## Finding the pressure at which HfNb2N3 (P2/m) has a given lattice parameter b

We want the lattice parameter b of HfNb2N3 (P2/m) to be 3.145 Å, within 0.003 Å. The question is which pressure gives this. Calculations with PET-OMat-S in UPET answer it. Only the following settings can be computed: 0, 5, 10 and 15 GPa.

At 15 GPa, the first calculation gives 3.125 Å. We have a value that is too low. It is known that pressure usually shortens the lattice parameters. This points to 10 GPa as the next setting. That run gives 3.138 Å. A straight line through the last two runs reaches the target at about 7.3 GPa. The nearest setting available is 5 GPa. It gives 3.154 Å. The answer is that no available setting works. The target 3.145 Å lies between the results of the neighbours 5 GPa and 10 GPa, and both are outside the tolerance. The closest is 10 GPa, giving 3.138 Å. A straight line through the two results reaches the target near 7.8 GPa.